## Setting the longitudinal speed of sound of Pt (fcc) through the choice of share of Pt replaced by Au

Question: at which share of Pt replaced by Au does the longitudinal speed of sound of Pt (fcc) reach 3.703 km/s, within 0.050 km/s? We answer it with calculations using MACE-MPA-0 in MACE 0.3.16. The available settings are 0, 25, 50, 75 and 100 %. There are no runs at any other setting.

Starting point: 100 %, which gives 2.985 km/s. We started at one end of the settings and landed too low. So the search continues on the only side left, with 75 %, giving 3.278 km/s. Draw a straight line through the last two points: it hits the target near 39 %. We take 50 %, the closest setting, and get 3.419 km/s. That moved toward the target without reaching it. The next run, further on at 0 %, gives 3.913 km/s. On a straight line through the last two results, the target sits at about 21 %. At 25 %, the nearest setting, we get 3.677 km/s. This lies within the tolerance of the target, and the search is done.

For reference, the runs just described, in the order they were carried out:

| share replaced (%) | longitudinal speed of sound (km/s) |
|---|---|
| 100 | 2.985 |
| 75 | 3.278 |
| 50 | 3.419 |
| 0 | 3.913 |
| 25 | 3.677 |